# Screening crystals that contain indium for a target maximum zone-centre phonon frequency without LO shift

The task is to find, among 11 crystals that contain indium, one whose maximum zone-centre phonon frequency without LO shift is 703.09 cm⁻¹, within 20.00 cm⁻¹. I calculate candidates one by one with PET-MAD-S 1.6 in UPET 0.3.1.

The mean atomic mass is known for all candidates, as listed below.

| candidate | structure | mean atomic mass (u) |
|---|---|---|
| Sc2AlInN4 | P4mm | 36.0 |
| ScGa6InN8 | P-42m | 43.1 |
| In2BAsP2 | Cm | 62.9 |
| InAgAu2 | F-43m | 154.2 |
| NbInPb2O6 | P4/mmm | 71.8 |
| In4AsP3 | Pmm2 | 78.4 |
| AlGa2In3P6 | Cm | 58.1 |
| GaIn3Se4 | Cmmm | 91.3 |
| In2CS | R-3m | 68.4 |
| In3Sb2As | Imm2 | 110.5 |
| ScInN2 | I4_1/amd | 46.9 |

For crystals that contain indium, earlier results show the maximum zone-centre phonon frequency without LO shift mostly falling as the mean atomic mass rises. I use this to pick the next candidate. In2BAsP2 goes first, at 663.02 cm⁻¹. Since the result lies below the target, I pick AlGa2In3P6, whose mean atomic mass is lower at 58.1 u. It gives 417.51 cm⁻¹. AlGa2In3P6 goes the wrong way, contrary to the rule of thumb. The mean atomic mass alone does not decide the result. Since the result lies below the target, I pick Sc2AlInN4, whose mean atomic mass is lower at 36.0 u. It gives 762.39 cm⁻¹. Going by a straight line through the last two results, the target lies near a mean atomic mass of 39.8 u. The closest remaining candidate is ScGa6InN8, at 43.1 u, which gives 703.91 cm⁻¹. This meets the target 703.09 cm⁻¹ within the tolerance, and the search ends with this crystal.